Biaxial strain in the (001) plane as a control on the density of LiNbO3 (C2/m)

We ask at which biaxial strain in the (001) plane the density of LiNbO3 (C2/m) reaches 4.05 g/cm³, within 0.01 g/cm³, and answer with PBEsol calculations in VASP. The answer has to come from a fixed set of settings, because runs are possible only at -0.5, 0, +0.5 and +1 %.

A first calculation at +1 % gives 4.03 g/cm³. So far the result is too low. We know that stretching a crystal usually lowers its density. This points us to +0.5 %, and the run there gives 4.08 g/cm³. Settings +0.5 % and +1 % are neighbours, and their results bracket 4.05 g/cm³. Neither result is close enough. We report +1 % as the closest, at 4.03 g/cm³, and a linear interpolation puts the target near +0.80 %.